Screening crystals that contain silicon by effective hole mass

Target: effective hole mass of 2.60 mₑ ± 0.06 mₑ among 11 crystals that contain silicon. Candidates are calculated one by one with PBEsol in the unnamed plane-wave code.

Known band gaps of the candidates, from earlier calculations:

| candidate | structure | band gap (eV) |
|---|---|---|
| Si3GeO8 | Immm | 3.813 |
| Y2Si2S7 | C2/m | 1.322 |
| Si3SnO8 | C2/m | 3.355 |
| ZnSi2SnO7 | C2 | 3.070 |
| Si3Ge11 | R3m | 0.326 |
| MgZnSiGeP4 | I-4 | 1.213 |
| LuYSi2O7 | C2 | 4.735 |
| Sr3Si2P4 | C2/c | 0.846 |
| SiSe2 | C222_1 | 1.804 |
| Hf3SiGe2Sn2O16 | Pmm2 | 1.810 |
| ZrHfSi2S8 | I-4m2 | 1.530 |

Among crystals that contain silicon, a larger band gap has mostly gone with a larger effective hole mass in earlier results. The search uses this to pick candidates. Run 1, Si3SnO8: 1.34 mₑ. Too low. LuYSi2O7, whose band gap is 4.735 eV, is larger in band gap and gives 2.57 mₑ. That is within the tolerance around the target of 2.60 mₑ, so this crystal is the answer. The search took two runs.